**Selecting from crystals that contain titanium by Young's modulus**

We are given 11 crystals that contain titanium. We look for one whose Young's modulus equals 116.06 GPa to within 8.00 GPa. Each candidate is calculated separately with MACE-MPA-0 in MACE.

Earlier calculations give the volume per atom of each candidate. The table below lists these values.

\begin{tabular}{lr}
\hline
candidate & volume per atom (Å³) \\
\hline
Ti2Nb2CoRu3 (Fmmm) & 15.0 \\
ZrHfTi2N4 (Cm) & 10.9 \\
Sr2HfTiO6 (P4/mmm) & 13.3 \\
TiTaSi3Ge (C2) & 14.8 \\
TiAlCu2 (P4mm) & 14.0 \\
ZrHfTi2N4 (Cmme) & 10.9 \\
Ti4Pt4Sn3Pb (P-43m) & 20.4 \\
Ca2TiSiO6 (P4/mmm) & 10.5 \\
TiNbN2 (Imma) & 10.2 \\
CaLa2TiO6 (P2\_1/c) & 13.8 \\
Sc2Ti2O7 (Fd-3m) & 10.9 \\
\hline
\end{tabular}

Among crystals that contain titanium, a larger volume per atom mostly goes with a lower Young's modulus. This is known from earlier results. It helps us choose the next candidate.

The first candidate is Ti2Nb2CoRu3. Its Young's modulus comes out as 133.91 GPa.

Too high. Next comes Ti4Pt4Sn3Pb, with a larger volume per atom of 20.4 Å³. It yields 120.20 GPa.

The value matches the target within the tolerance. This crystal is the one sought, found after two runs.